Searching among crystals that contain cadmium for a chosen effective electron mass

The task is to pick out, from 12 crystals that contain cadmium, one that has an effective electron mass of 0.05 mₑ within 0.01 mₑ. We calculate the effective electron mass for a single candidate at a time with r2SCAN, run in the unnamed code. Earlier calculations have already provided the band gap for every candidate, as shown in the table below.

```
candidate    structure  band gap (eV)
ZnCd5Te4Se2       P3m1           0.75
Zn2Cd2SeS3         R3m           1.62
CaCdSi2O6         C2/c           4.28
Cs4CdAsP           R3m           0.92
CdAg2SiTe4       I-42m           0.64
Cd2SiGeAs3P         P1           0.87
HfCd2O4           Pbam           2.02
MgZn6CdO8           Cm           1.30
ZnCdSe2          P-4m2           1.30
Zn5CdSe2S4        P3m1           1.92
Mg2ZnCdO4           Pm           1.73
Mg3Cd3As4        P-43m           0.40
```

A helpful pattern comes from earlier results for crystals that contain cadmium: when the band gap is larger, the effective electron mass is mostly larger too. We use this to decide where to look.

A first calculation for ZnCd5Te4Se2 gives 0.10 mₑ.

The result is too high. Following our rule, we turn to Mg3Cd3As4, which has a smaller band gap of 0.40 eV, and obtain 0.05 mₑ.

Since this result falls within the tolerance, we have found the crystal that matches 0.05 mₑ, after two runs.